## A screen of crystals of space group R-3m that contain rhodium for a desired Drude plasma energy

The aim is to identify, among 8 crystals of space group R-3m that contain rhodium, one with a Drude plasma energy of 6.368 eV within 0.070 eV, and to this end the candidates are calculated one at a time with PBE in VASP 6.6.1.

Earlier calculations have already provided the Fermi velocity for every candidate, and these values are collected below.

| candidate | mean Fermi velocity (×10⁵ m/s) |
|---|---|
| Co2NiRh | 2.885 |
| TiAl2Rh | 2.909 |
| Co2RhIr | 3.371 |
| RhRu3 | 5.481 |
| Cu3Rh | 4.116 |
| Co2PtRh | 3.273 |
| RhMo | 5.832 |
| Co3Rh | 2.948 |

The choice of candidates is guided by earlier results for crystals of space group R-3m that contain rhodium, in which the Drude plasma energy is mostly higher where the Fermi velocity is higher.

The first crystal calculated is TiAl2Rh, which gives 4.460 eV.

The result lies below the target, so the next candidate should have a higher Fermi velocity. This is Cu3Rh, whose Fermi velocity is 4.116 ×10⁵ m/s, and it yields 6.521 eV.

The result is too high, so a candidate with a lower Fermi velocity is needed, and Co2PtRh, at 3.273 ×10⁵ m/s, gives 6.382 eV.

This crystal is therefore the one that was sought, and the search ends here.